Search over pressure for a target Drude plasma energy of NiAs (NiAs type)

Task: find the pressure at which NiAs (NiAs type) has a Drude plasma energy of 6.45 eV (tolerance 0.01 eV). Calculations are run with PBE in VASP 6.6.1. The available settings are limited to 0, 2.5, 5 and 10 GPa.

A first run at 0 GPa gives 6.38 eV. The first run was made at an end of the available range and gave a value that was too low, so only settings on one side remain. 5 GPa was run next and gave 6.54 eV.

A straight line through the last two runs reaches the target at about 2.2 GPa. The nearest available setting, 2.5 GPa, gives 6.45 eV. This falls within the tolerance, so no further settings were tried.

A record of all runs, in chronological order, is given below.

| pressure (GPa) | Drude plasma energy (eV) |
|---|---|
| 0 | 6.38 |
| 5 | 6.54 |
| 2.5 | 6.45 |